# Setting the lattice parameter b of Si3GeC4 (Pmm2) by varying the pressure

Our question concerns Si3GeC4 (Pmm2): which pressure yields a lattice parameter b of 2.8164 Å within 0.0010 Å? We proceed by running LDA calculations in VASP 6.6.1. Calculations are available only at 0, 1, 2 and 4 GPa, so the answer has to be one of these settings.

We begin at 2 GPa and obtain 2.8030 Å. The value so far is too low. Since pressure usually shortens the lattice parameters, the next setting to try is 0 GPa, which gives 2.8169 Å. This lies within the tolerance, so 2.8164 Å counts as reached after two runs in total. If we interpolate between the runs, we find that precisely 2.8164 Å corresponds to about 0.07 GPa.